### Search among crystals of three elements for a target band gap

This search looked for a band gap of 5.4 eV, within 0.2 eV, among 11 crystals of three elements. The band gap was computed candidate by candidate with mBEEF in VASP 6.6.1.

Known values of the mean atomic mass for the candidates were as follows.

```
candidate            mean atomic mass (u)
CaWS4 (I4_1/a)                       58.7
HfNb5B4 (P4/m)                       68.6
Mg4ClF7 (Pm)                         22.1
PbTiO3 (P4mm)                        60.6
Li4GeO4 (Cmcm)                       18.3
ZrSnO4 (I4_1/a)                      45.7
TiNbN2 (P4/mmm)                      42.2
LiNbO3 (R3c)                         29.6
ZrTiSi (P-62m)                       55.7
Ta2Al3Ni (P6_3/mmc)                  83.6
Nb6AlSn (Pm-3)                       87.9
```

The search drew on earlier results for crystals of three elements, in which a higher mean atomic mass mostly coincided with a smaller band gap.

The first candidate was CaWS4, with a calculated band gap of 1.3 eV.

The result lay below the target. The next candidate, Li4GeO4, had a lower mean atomic mass (18.3 u) and gave 5.2 eV.

It matched 5.4 eV within the tolerance, which identified it as the crystal looked for. The search took two runs.